# Locating the biaxial strain in the (0001) plane that yields a desired elastic constant C44 for ScGaN2 (P3m1)

The aim is an elastic constant C44 of 60.6 GPa (tolerance 1.0 GPa) for ScGaN2 (P3m1), to be reached by varying the biaxial strain in the (0001) plane. Calculations use PBEsol in Quantum ESPRESSO. Runs can be carried out only at -2, -1, 0, +1 and +2 %, with no intermediate settings.

At 0 %, the initial calculation yields 54.2 GPa.

Too low, but a single point leaves the direction open, so a second run follows at −2 %. It yields 41.0 GPa.

The last two results, joined by a straight line, meet the target at roughly +1.0 %. At +1 %, the nearest setting, the calculation yields 60.4 GPa.

No further adjustment is required, as this result meets the tolerance.